Target: a Young's modulus of 130.7 GPa, within 3.0 GPa. Candidates: 13 crystals with the half-Heusler structure. Each is calculated in turn with PET-MAD-S 1.6 in UPET. The following table gives the volume per atom of the candidates. These values come from earlier calculations.

| candidate | volume per atom (Å³) |
|---|---|
| LiScSn | 20.935 |
| YPdGe | 21.785 |
| ScCuSn | 19.824 |
| MgAuSb | 22.705 |
| ZrRuTe | 20.811 |
| YCdPd | 24.384 |
| LiZnSb | 21.150 |
| ScAuSn | 22.489 |
| HfRuTe | 20.530 |
| ZrPdSn | 21.371 |
| ScAuGe | 20.282 |
| HfPtSi | 18.585 |
| LiZnP | 15.512 |

Earlier results cover crystals with the half-Heusler structure. Within this group, the Young's modulus is mostly lower when the volume per atom is larger. This trend guides the next choice.

The first calculation is for YPdGe. The result is 82.5 GPa.

Too low. The next pick is ScCuSn, whose volume per atom is smaller, at 19.824 Å³. It gives 130.9 GPa.

The condition is fulfilled by this crystal. No further candidates are examined.